This experiment searches 8 crystals that contain thallium for a band gap of 3.73 eV, allowing 0.10 eV either way. Each candidate is calculated separately with WC, using ABINIT 10.8.3. Before these calculations, the crystal structures had been relaxed with PBEsol.

For every candidate, the mean atomic mass is known in advance:

| candidate | structure | mean atomic mass (u) |
|---|---|---|
| CsRbTlBiCl6 | F-43m | 84.44 |
| CsTiTlF6 | P3m1 | 55.46 |
| CsRbYTlCl6 | F-43m | 72.44 |
| TiTl2F6 | P-3m1 | 63.40 |
| CsRbScTlCl6 | F-43m | 68.04 |
| CsRbTlSbCl6 | F-43m | 75.72 |
| TlGeI2Br | Cm | 122.14 |
| K2ScTlBr6 | Fm-3m | 80.70 |

The choice of candidates is guided by a trend seen in earlier results for crystals that contain thallium: where the mean atomic mass is higher, the band gap is mostly smaller.

Candidate 1 is CsRbTlBiCl6, giving 1.72 eV.

Because the last result falls short of the target, TiTl2F6 is taken next for its lower mean atomic mass of 63.40 u. Its result is 3.75 eV.

The result matches the target of 3.73 eV within the tolerance, and this crystal is the one sought. The search ends after two runs.